At what biaxial strain in the (0001) plane does Ga2TeSe (R3m) reach a maximum zone-centre phonon frequency without LO shift of 306.00 cm⁻¹, to within 0.70 cm⁻¹? Calculations with r2SCAN+D3(BJ) in GPAW can settle this. The choice is limited to -3.6, -2.4, -1.2 and 0 %, so any answer has to be one of those.

A first calculation at -2.4 % comes out at 310.93 cm⁻¹.

Too high, but a single run doesn't show the trend. A second run at -1.2 % gives 306.37 cm⁻¹.

The result is within the tolerance around the target, which ends the search after two runs.